Screening crystals that contain sulfur for a target minimum direct gap

One candidate at a time, MS2 calculations in VASP give the minimum direct gap of 14 crystals that contain sulfur, until one reaches 1.922 eV within 0.100 eV. Structural relaxation preceded these calculations and was done with PBE. For all candidates, the mean atomic mass is known beforehand:

| candidate | structure | mean atomic mass (u) |
|---|---|---|
| Cd7SeS6 | R3m | 76 |
| TiPbS3 | Amm2 | 70 |
| Cd2SeS | P3m1 | 84 |
| ZnPbSeS | Pmm2 | 96 |
| Ge5Te2SeS2 | I4mm | 76 |
| ZnS | NiAs type | 49 |
| SiS2 | I-42d | 31 |
| Mg2Hg4SeS5 | P3m1 | 91 |
| Cd4SeS3 | R3m | 78 |
| MgPbSeS | Pmm2 | 86 |
| ZrHfGe2S8 | P2 | 56 |
| Pb2SeS | Pmm2 | 131 |
| CdHgS2 | P-4m2 | 94 |
| Mg2SeS | P3m1 | 40 |

Earlier results for crystals that contain sulfur show that those with a higher mean atomic mass mostly have a smaller minimum direct gap, which guides the choice.

1. The first candidate is Mg2Hg4SeS5, with a minimum direct gap of 0.335 eV.
2. This is too low, so a crystal with a lower mean atomic mass is next: ZnS, at 49 u. It gives 1.923 eV.

The result is within tolerance, and the search ends with this crystal after two runs.